revPBE calculations in GPAW 26.7.0 are used to find at which strain along [111] under uniaxial stress the volume per atom of GaAs (zinc blende) equals 23.835 Å³, within 0.030 Å³. Calculations can be carried out only at the following settings: -4.5, -3, -1.5 and 0 %.

The first run, at 0 %, gives 24.479 Å³. At this stage the value is too high. Given that stretching a crystal usually gives it more volume, -1.5 % is the setting to try next, and it gives 24.254 Å³. From a linear estimate through the last two runs, the target lies near -4.3 %. The run at -4.5 %, the closest available, gives 23.823 Å³. This is within the tolerance of the target, and the search ends.

All runs described above are listed below in the order in which they were made.

| strain (%) | volume per atom (Å³) |
|---|---|
| 0 | 24.479 |
| -1.5 | 24.254 |
| -4.5 | 23.823 |